The question is at which thickness of a film with (110) faces the mean nearest-neighbour distance of BeSnAs2 (I-42d) reaches 2.2918 Å, within 0.0020 Å. This can be answered with calculations using PBEsol in the unnamed plane-wave code. Runs can be set up at 4, 7.9, 11.9 and 15.8 Å, but not at any setting other than these.

Starting at 7.9 Å, the calculation gives 2.3180 Å. The value is above the target. With only one point the direction is unknown, so I tried 4 Å next, which gives 2.2918 Å. That counts as a match for the target, and the search is finished after two runs.